Suppose we need the volume per atom of Y (hcp) to be 30.4 Å³, within 0.1 Å³. Calculations with PW91 in SIESTA tell us which pressure achieves this. Calculations are available only at the following settings: 0, 1.5, 3 and 4.5 GPa.

Starting at 0 GPa, the result is 32.5 Å³. With the result too high, we can rely on a simple physical fact: pressure lowers the volume per atom. The setting that this suggests next is 1.5 GPa, and it gives 31.4 Å³. A straight line through the last two runs reaches the target at about 2.9 GPa. The nearest available setting is 3 GPa, which gives 30.5 Å³. This is within the tolerance, so the search ends here after three runs.